Calculations with SevenNet-l3i5 in SevenNet were used to find the pressure at which the lattice parameter a of Ga3AsN2 (R3) came to 5.97 Å, to within 0.01 Å. Runs were available for 0, 1.5, 3 and 4.5 GPa, and only for these.

A first run was made at 0 GPa. It gave 6.03 Å.

The result up to this point was too high, and pressure usually shortens the lattice parameters. The search accordingly moved to 3 GPa, where the value was 5.97 Å. This lay close enough to 5.97 Å, and the search was ended after two runs.